### Adjusting the biaxial strain in the (0001) plane until NbN (NiAs type) has the required c-axis Drude plasma energy

I looked for the biaxial strain in the (0001) plane at which the c-axis Drude plasma energy of NbN (NiAs type) hits 4.05 eV (tolerance 0.02 eV), using PBEsol in the unnamed plane-wave code. Runs are only available at -1, 0, +1 and +2 %.

Starting at +2 %: 4.17 eV. The value from the first run, at the edge of the available settings, is too high. That leaves one direction only, and 0 % gives 3.92 eV.

The last two runs, joined by a straight line, put the target near +1.0 %. The closest available, +1 %, gives 4.05 eV. That meets the target of 4.05 eV within the tolerance, so no further runs are needed.

For reference, here are all the runs in the order they were made.

```json
[
  {"strain (%)": 2, "c-axis Drude plasma energy (eV)": 4.17},
  {"strain (%)": 0, "c-axis Drude plasma energy (eV)": 3.92},
  {"strain (%)": 1, "c-axis Drude plasma energy (eV)": 4.05}
]
```